## Finding the pressure that gives Y3AlO6 (R3) a chosen effective electron mass

The aim is to find the pressure at which Y3AlO6 (R3) has an effective electron mass of 0.61 mₑ, within 0.01 mₑ. Each run is a PBEsol calculation in VASP. The search is limited to the settings 0, 3, 6, 9 and 12 GPa, since runs are possible there and nowhere else.

A first run at 3 GPa gives 0.56 mₑ. This is below the target, and one run cannot tell which way to move. A second run at 6 GPa gives 0.59 mₑ.

A straight line through the last two points crosses the target at about 8.0 GPa. Of the available settings, 9 GPa is nearest. It gives 0.62 mₑ. This is within the tolerance, and the search ends after three runs.

The following table gives each run in sequence, from first to last.

| pressure (GPa) | electron mass (mₑ) |
|---|---|
| 3 | 0.56 |
| 6 | 0.59 |
| 9 | 0.62 |